# Finding the strain along [100] under uniaxial stress at which MnFeCoNi (Pmmm) reaches a given maximum atomic spin moment

In this exercise, the strain along [100] under uniaxial stress is varied until the maximum atomic spin moment of MnFeCoNi (Pmmm) equals 1.559 μB within 0.005 μB. The values are calculated with LDA using Quantum ESPRESSO 7.5. The structures on which these results rest had been relaxed with PBEsol beforehand. Calculations are available only at the following settings: -2, -1, 0, +1 and +2 %.

Starting at -2 %, we obtain 1.542 μB. The first run was placed at one end of the range of settings, and its result came out too low. Only settings on one side are left to try, so the search moves to -1 %, which gives 1.560 μB. This agrees with the target within the tolerance, and the search concludes. If the value is taken to vary linearly between the runs, the target of 1.559 μB itself corresponds to about -1.06 %.